# Matching a wanted density of states near the Fermi level within a set of sheets that contain iodine

The target is a density of states near the Fermi level of 0.275 states/eV per atom, within 0.010 states/eV per atom. There are 8 sheets that contain iodine to choose from. Each is calculated in turn with LDA in SIESTA.

For each candidate, earlier calculations provide the mean nearest-neighbour distance. These values are given in the table.

```
candidate                 form  mean nearest-neighbour distance (Å)
NbWI2N2               2 layers                                2.296
CrPI       parallel, P over Cr                                2.465
WIN               single layer                                2.301
YCI                   2 layers                                2.234
ScPd5I2               2 layers                                2.713
TaInPI            single layer                                2.585
Y2C2IBr           single layer                                2.195
FeI2                  2 layers                                2.756
```

Earlier results for sheets that contain iodine show a trend. Those with a larger mean nearest-neighbour distance mostly have a higher density of states near the Fermi level. We use this to guide the choice.

For WIN, the first candidate, the calculated density of states near the Fermi level is 0.574 states/eV per atom.

The value exceeds the target. Y2C2IBr, whose mean nearest-neighbour distance is smaller at 2.195 Å, is calculated next. It gives 0.270 states/eV per atom.

This crystal meets the target. The search took two runs.